# Formation energy screening of crystals that contain gallium against a target value

Which of 14 crystals that contain gallium has a formation energy of −0.317 eV/atom, within 0.010 eV/atom? To answer this, candidates are calculated one after another using PBE+D3(BJ) in GPAW.

Earlier calculations give the following values of mean nearest-neighbour distance for the candidates.

| candidate | structure | mean nearest-neighbour distance (Å) |
|---|---|---|
| GaSe | P-6m2 | 2.47 |
| Ga2Te2Se | R-3m | 2.73 |
| GaSbSe2S | Pm | 2.50 |
| Ga4In4Se5S3 | Pm | 2.49 |
| GaInSeS | P3m1 | 2.51 |
| Ga5InTe6 | Cm | 2.59 |
| Al2Ga3As5 | Cm | 2.46 |
| AlGa2In9Te3Se9 | P31m | 2.64 |
| Ga2BiSb | P4mm | 2.87 |
| GaIn3Te2Se2 | Cm | 2.65 |
| GaCuSb2Se5 | P3m1 | 2.69 |
| GaSbTeSe2 | C2/m | 2.71 |
| ScGaS3 | P3m1 | 2.36 |
| Al2Ga3As4P | Cm | 2.42 |

The choice is guided by earlier results for crystals that contain gallium, in which a larger mean nearest-neighbour distance usually accompanies a higher formation energy.

First to be calculated is GaSbTeSe2, with a formation energy of −0.245 eV/atom. With the value above the target, a candidate with a smaller mean nearest-neighbour distance is needed, and GaCuSb2Se5 (2.69 Å) gives −0.269 eV/atom. This is too high, so a crystal with a smaller mean nearest-neighbour distance comes next: GaIn3Te2Se2, whose mean nearest-neighbour distance is 2.65 Å. It gives −0.366 eV/atom. No crystal meeting the requirement was identified. The results gathered so far, together with the selection rule, indicate a mean nearest-neighbour distance in the range 2.65 Å to 2.69 Å. There is no untried candidate in that range. Of the crystals examined, GaCuSb2Se5 came nearest, at −0.269 eV/atom.